## Screening of crystals that contain magnesium for a chosen value of the effective hole mass

Among 12 crystals that contain magnesium, I look for an effective hole mass of 0.454 mₑ within 0.030 mₑ. Each candidate is calculated in turn with GLLB-SC in GPAW 26.7.0. The geometries come from an earlier relaxation with PBE, not from the method used for the properties. For each candidate, earlier calculations provide the band gap, which I list below.

| candidate | structure | band gap (eV) |
|---|---|---|
| MgO | rock salt | 7.9 |
| BaSrMg4Sb4 | P-3m1 | 1.9 |
| Mg4Zn4Te5Se3 | Pm | 2.2 |
| Mg2TeSe | P4/mmm | 2.3 |
| MgZn3Se4 | P3m1 | 2.4 |
| Mg2Cd2P2BrCl | C2 | 3.3 |
| MgZn2CdSe2S2 | Cmm2 | 2.7 |
| MgTe | zinc blende | 4.4 |
| MgZnO2 | P-4m2 | 4.2 |
| MgZn2Cd3Hg2Te8 | C2 | 1.1 |
| BaSrMg4As4 | P-3m1 | 2.4 |
| MgBeCd2Te4 | Cm | 2.3 |

Among crystals that contain magnesium, a larger band gap has mostly gone with a larger effective hole mass in earlier results, and I rely on this to choose among the candidates.

MgZn2Cd3Hg2Te8 is calculated first and gives 0.175 mₑ. Too low. A crystal with a larger band gap comes next, namely MgZn2CdSe2S2 at 2.7 eV, which gives 0.457 mₑ. This crystal matches the target of 0.454 mₑ within the tolerance, so it is the one I was looking for. The search took two runs.